# Matching a wanted band gap within crystals of three elements

This search looks among 11 crystals of three elements for one whose band gap is 2.6 eV within 0.2 eV, calculating candidates one by one with WC in GPAW. The calculations start from structures that had already been relaxed with PBEsol.

For each candidate, the mean atomic mass is already available, as shown in the following table.

```
candidate  structure  mean atomic mass (u)
GeSnO4          P6_3                  42.6
HfVO4          P-4m2                  48.9
AgW2O6         Fm-3m                  63.5
SnPbTe2         R-3m                 145.3
NaNiF3          Cmcm                  27.7
Si2GeO6         C222                  25.0
In2SbP        P4/mmm                  95.6
Cd2SeS          P3m1                  84.0
VMoN2           R-3m                  43.7
SnSb2Te4       I-4m2                 124.7
YGaO3           R-3c                  41.3
```

Earlier results for crystals of three elements show that those with a higher mean atomic mass mostly have a smaller band gap, and this guided the choice of candidates.

The first candidate is YGaO3, whose band gap comes out as 4.0 eV. To bring the result down, we choose a crystal with a higher mean atomic mass, AgW2O6 at 63.5 u, which gives 0.0 eV. From the last two results, a linear estimate suggests a mean atomic mass of about 49.1 u. Among the remaining crystals, HfVO4 (48.9 u) lies nearest and gives 0.0 eV. To raise the result, we choose a crystal with a lower mean atomic mass, GeSnO4 at 42.6 u, which gives 2.5 eV. This is the crystal that was sought, and the search ends here.